# Finding the strain along [1-100] under uniaxial stress that gives MoTeS (R3m) a chosen mean nearest-neighbour distance

In this part I wanted to find out at which strain along [1-100] under uniaxial stress the mean nearest-neighbour distance of MoTeS (R3m) reaches 2.5100 Å, within 0.0004 Å. To answer this I ran calculations with r2SCAN+D3(BJ) in the unnamed plane-wave code. Runs were possible only at -1, 0, +1 and +2 %, so I had to choose from these values.

At +2 %, where I began, the value came out as 2.5189 Å. Because stretching a crystal usually moves its atoms apart, and my value was too high, I tried +1 % next and obtained 2.5187 Å. I had moved in the right direction but was still short of the target, so my next run was at 0 %, further along. The result was 2.5184 Å. The last step went the right way but not far enough, so I went further on to -1 %. This gave 2.5103 Å. The result is within the tolerance, which ended the search after four runs.